We have 15 films with (11-20) faces. We want one whose electron affinity is 3.57 eV, give or take 0.06 eV. The electron affinity comes from PBE+D3 calculations in CP2K 2026.2, one crystal after another. Each candidate's band gap has been calculated before. The values are listed below.

| candidate | crystal structure | film | band gap (eV) |
|---|---|---|---|
| SiGeSn2(11-20) | R3m | 4.3 Å, H-capped | 1.7 |
| GaInSbP(11-20) | R3m | 6.4 Å | 0.4 |
| Ga2In2SbAsN2(11-20) | – | 8 Å, Sb at the surface | 0.4 |
| Ga2In2AsPN2(11-20) | – | 8 Å, P at the surface | 0.6 |
| CdHgSeS(11-20) | R3m | 4.3 Å | 1.6 |
| Ge2SnPb(11-20) | P3m1 | 8.9 Å | 0.2 |
| InSb(11-20) | wurtzite | 4.7 Å | 1.4 |
| LaLuO3(11-20) | P3m1 | 5.6 Å | 2.5 |
| Ga2AsN(11-20) | R3m | 7.3 Å | 0.5 |
| HgCdTe2(11-20) | P3m1 | 9.2 Å | 1.2 |
| GaInAsN(11-20) | – | 8 Å, As at the surface | 0.6 |
| Zn3SeS2(11-20) | P3m1 | 5.8 Å | 2.3 |
| BaGeF6(11-20) | R-3m | 3.7 Å | 5.7 |
| CdPbS2(11-20) | R-3m | 8.0 Å | 1.2 |
| Si2GeSnC2(11-20) | P3m1 | 3.5 Å | 0.5 |

We use a trend from earlier results. In films with (11-20) faces, the electron affinity is mostly smaller when the band gap is larger. The first candidate is Ga2AsN(11-20). Its electron affinity comes out at 4.40 eV. Too high. We move to a larger band gap and pick SiGeSn2(11-20), whose band gap is 1.7 eV. This gives 3.02 eV. Below the target. Next candidate: Ga2In2AsPN2(11-20), with a smaller band gap of 0.6 eV. Result: 4.65 eV. A straight line through the last two results puts the target at a band gap of about 1.3 eV. Of the remaining candidates, InSb(11-20) comes nearest (1.4 eV). It gives 3.57 eV. So the search ends with this crystal, close enough to 3.57 eV.